Target: a minimum optical phonon frequency of 316 cm⁻¹ for NiSi2 (fluorite), within 1 cm⁻¹. Variable: pressure. Method: PBE in GPAW. The calculations can be done at 0, 1.5, 3 and 4.5 GPa and at no other setting.

The search begins at 0 GPa, with a result of 297 cm⁻¹. The first run used a setting at one end of the range. Its result was too low. Only settings on one side remain. The next run uses 3 GPa and gives 310 cm⁻¹. A straight line through the last two runs reaches the target at about 4.4 GPa. The nearest available setting is 4.5 GPa. It gives 316 cm⁻¹. That meets the tolerance, and the search stops after three runs.